### The density of Ca2Ga3Ag3 (Pm) as a function of the biaxial strain in the (010) plane

We seek the biaxial strain in the (010) plane at which Ca2Ga3Ag3 (Pm) has a density of 6.04 g/cm³. A deviation of 0.02 g/cm³ is accepted. The density is calculated with PBE, using GPAW 26.7.0. Calculations are available only at the following settings: -3, -1.5, 0, +1.5 and +3 %.

At 0 %, the starting point, the value is 5.92 g/cm³. The current value is too low. We recall that stretching a crystal usually lowers its density. This points to -3 % as the next setting, and the calculation gives 6.13 g/cm³. A straight line through the last two runs reaches the target at about -1.7 %. The nearest available setting is -1.5 %. It gives 6.03 g/cm³. The target of 6.04 g/cm³ is thus met. The search required three runs.